Selection of single layers by electron affinity

The aim is to identify, among 11 single layers, a crystal with an electron affinity within 0.060 eV of 4.503 eV. The electron affinity is obtained with LDA in ABINIT for a single candidate at a time. Structural relaxation preceded these calculations and was carried out with PBE+D3(BJ). The table below gives, for each candidate, the band gap obtained in earlier calculations.

| candidate | band gap (eV) |
|---|---|
| PtO2 | 1.60 |
| GaS | 2.32 |
| WO2 | 1.41 |
| MoS2 | 1.78 |
| WS2 | 1.90 |
| GeS2 | 1.25 |
| WSe2 | 1.62 |
| SnS2 | 1.38 |
| GaSe | 1.87 |
| InSe | 1.46 |
| BiSbBr6 | 2.46 |

The selection is guided by a trend found earlier for single layers: those with a larger band gap tend to have a smaller electron affinity.

The first candidate is GaS, for which the electron affinity comes out as 4.127 eV. A smaller band gap is called for, as the last value was too low. For WS2, with a band gap of 1.90 eV, the calculation gives 4.031 eV. The outcome for WS2 departs from what the band gap would suggest, moving away from the target. With this in mind, the search is continued. As the result falls short of the target, the next candidate should have a smaller band gap. WSe2, with 1.62 eV, gives 3.745 eV. The calculation for WSe2 does not follow the rule of thumb, as the result moves away from the target. Other factors besides the band gap are evidently involved, and further candidates are considered. Being too low, this result points to a crystal with a smaller band gap. The choice falls on GeS2 (1.25 eV), which yields 4.501 eV. The search thus ends with this crystal, whose value matches the target of 4.503 eV within the tolerance.